**Searching crystals of 5 elements for a target Debye temperature**

Which of 10 crystals of 5 elements has a Debye temperature of 298.4 K, within 10.0 K? The Debye temperature is calculated for one candidate at a time with PET-OMat-S in UPET. Each candidate's volume per atom is already available from earlier calculations, as shown here.

| candidate | structure | volume per atom (Å³) |
|---|---|---|
| Si3Ge2Sn2PbC4 | P1 | 17.22 |
| YZn2InSi2N6 | P1 | 12.41 |
| Sr2CaMgCu4Sb4 | C2/m | 23.78 |
| LiFe3Co3Si2Ge2 | R3m | 12.06 |
| MgAg2HgAs2S6 | P1 | 23.15 |
| AlGa3SbAs2P | Cm | 24.50 |
| Ag2HgGeTe3Se | Ama2 | 31.83 |
| ZrHfAlAsTe2 | P-4m2 | 21.87 |
| Mg3CdSi2Ge2N8 | P1 | 11.81 |
| Al2InB3Sb5As | P1 | 23.92 |

Earlier calculations on crystals of 5 elements show volumes per atom and Debye temperatures mostly moving in opposite directions: a larger volume per atom tends to come with a lower Debye temperature. The search relies on this. We begin with LiFe3Co3Si2Ge2. Its Debye temperature comes out as 478.7 K. The result lies above the target. A crystal with a larger volume per atom comes next, Si3Ge2Sn2PbC4 (17.22 Å³), and gives 327.5 K. The last result is above the target, so MgAg2HgAs2S6 follows, whose volume per atom of 23.15 Å³ is larger. It yields 201.2 K. The value is too low. Moving to a smaller volume per atom, we take ZrHfAlAsTe2, whose volume per atom is 21.87 Å³, and obtain 305.4 K. The search ends with ZrHfAlAsTe2, which gives 305.4 K.